Which of 9 crystals that contain germanium has a minimum direct gap of 2.9 eV, to within 0.1 eV? The minimum direct gap is calculated with mBJ in VASP 6.6.1, one candidate at a time. Relaxation of the structures was done first, with PBEsol.

Known in advance for every candidate is its mean atomic mass, given here.

```
candidate      structure  mean atomic mass (u)
Zr2HfGeO8          P-4m2                 46.80
Si2Ge3PbN8            C2                 42.38
TaAlGe2O6          Fm-3m                 44.92
NaYGe2O6          P4/mmm                 35.31
Mg3In2GeO8            Cm                 35.94
HfTiGe2O6           I4mm                 46.76
GeSiC2             P-4m2                 31.18
Li4Zr2SiGeO10      P-4m2                 26.16
LuTaGe2O6          Fm-3m                 59.72
```

For crystals that contain germanium, earlier results link a higher mean atomic mass with a smaller minimum direct gap in most cases. That trend steers the choice of candidate.

First candidate: LuTaGe2O6. It gives 2.4 eV. The result falls short. Choosing a lower mean atomic mass leads to Zr2HfGeO8 (46.80 u), which gives 2.5 eV. That is too low, so next comes a crystal with a lower mean atomic mass: TaAlGe2O6, at 44.92 u. It gives 2.9 eV. Having found the crystal that meets the target, the search stops after three runs.